### Screening crystals that contain cerium for a target formation energy

The question addressed here is which of 11 crystals that contain cerium has a formation energy of -0.5852 eV/atom, within 0.1000 eV/atom. The formation energy is calculated with PBEsol in GPAW, one candidate at a time.

For each candidate, the volume per atom has been obtained in earlier calculations. These values are as follows.

<table>
<tr><th>candidate</th><th>structure</th><th>volume per atom (Å³)</th></tr>
<tr><td>CeCu2Ge2</td><td>I4/mmm</td><td>16.9</td></tr>
<tr><td>CeHf</td><td>R-3m</td><td>23.7</td></tr>
<tr><td>CePt</td><td>CsCl type</td><td>21.6</td></tr>
<tr><td>CeFeRu</td><td>Imma</td><td>16.2</td></tr>
<tr><td>BaNaCeBiO6</td><td>F-43m</td><td>15.8</td></tr>
<tr><td>LaCeCu4</td><td>F-43m</td><td>17.1</td></tr>
<tr><td>CeGa2</td><td>P6/mmm</td><td>21.3</td></tr>
<tr><td>CeHfO4</td><td>P4/nmm</td><td>11.9</td></tr>
<tr><td>Ce2ZrO6</td><td>P-3m1</td><td>12.3</td></tr>
<tr><td>CePt</td><td>R-3m</td><td>18.9</td></tr>
<tr><td>CeFePO</td><td>P4/nmm</td><td>14.4</td></tr>
</table>

Earlier results for crystals that contain cerium show that those with a larger volume per atom mostly have a higher formation energy. This guides the choice of candidates.

1. The first candidate is BaNaCeBiO6, whose formation energy comes out as -2.1972 eV/atom.
2. With the value too low, CeGa2 is chosen next for its larger volume per atom of 21.3 Å³. Its result is -0.5690 eV/atom.

The search is complete, since this crystal meets the target, -0.5852 eV/atom.